### Screening crystals of four elements by band gap

The search covers 11 crystals of four elements. The goal is a band gap within 0.1 eV of 2.2 eV, computed with HSE06 in VASP for one candidate after another. All structures were taken from an earlier relaxation with PBEsol. Known values of mean atomic mass for all candidates:

```
candidate            mean atomic mass (u)
K4NiPdAs4 (C2/m)                       62
Al4GaInP6 (C222)                       40
Al2GaSb2N (P3m1)                       64
NaLi2CuO2 (I4mm)                       22
Rb4HfPtBr12 (P-3m1)                    93
Y4MgZnS8 (F-43m)                       50
CuH2ClO (Cmcm)                         23
TaNbCrN3 (P3m1)                        61
GaInHgTe4 (Aem2)                      128
CsTiTlH6 (P3m1)                        43
TiAl2PbO6 (P4/mmm)                     41
```

In earlier results on crystals of four elements, the band gap was mostly smaller for those with a higher mean atomic mass. This trend guides the choice. We begin with TiAl2PbO6. Its band gap comes out as 1.2 eV. To raise the value, the next choice has a lower mean atomic mass: NaLi2CuO2, with 22 u, giving 4.0 eV. By a linear estimate, the target corresponds to a mean atomic mass of about 34 u. The next candidate is Al4GaInP6, nearest at 40 u, which gives 2.3 eV. This is the crystal the search was looking for. It took three runs.